We seek the biaxial strain in the (001) plane at which TaWN2 (Imm2) attains a Fermi velocity of 5.262 ×10⁵ m/s to within 0.007 ×10⁵ m/s, determining it through LDA calculations in SIESTA. Structural relaxation preceded the calculations and was performed with PBE. It should be kept in mind that the available settings are limited to 0, +0.5, +1 and +1.5 %.

The first run, at +0.5 %, gives 5.367 ×10⁵ m/s. This value is too high, and since a single run cannot show which direction to take, a second run is made at +1.5 %, giving 5.265 ×10⁵ m/s. This lies within the tolerance, and the search ended there.